This section looks for the share of Bi replaced by Sb that gives Bi2TeSe2 (single layer) an ionisation energy of 5.76 eV, within 0.02 eV. All runs use PBE in VASP. Calculations are available only at 0, 25, 50, 75 and 100 %.

The search starts at 50 %. The result is 5.65 eV. This is below the target. A second point is needed to see the trend. At 100 % the value is 5.51 eV.

The straight line through the last two points gives 11 %. The nearest possible setting is 0 %. There the value is 5.96 eV. The results at 0 % and 50 % bracket the target. A run at 25 % lies between them. It yields 5.76 eV. This is within the tolerance. The search ends here.